### Search over pressure for a target density in CuIrMo2 (Pmm2)

Calculations with LDA in SIESTA are used to find the pressure at which the density of CuIrMo2 (Pmm2) equals 13.850 g/cm³ to within 0.020 g/cm³. Calculations are restricted to the settings 0, 2, 4, 6 and 8 GPa.

The first run, at 4 GPa, gives 13.698 g/cm³. The result so far is too low, and pressure raises the density. On that basis the search continues with 6 GPa, which returns 13.782 g/cm³. A straight line through the last two runs reaches the target at about 7.6 GPa. The nearest available setting, 8 GPa, gives 13.863 g/cm³. The search ends here, since the result is close enough to the target. Total: three runs.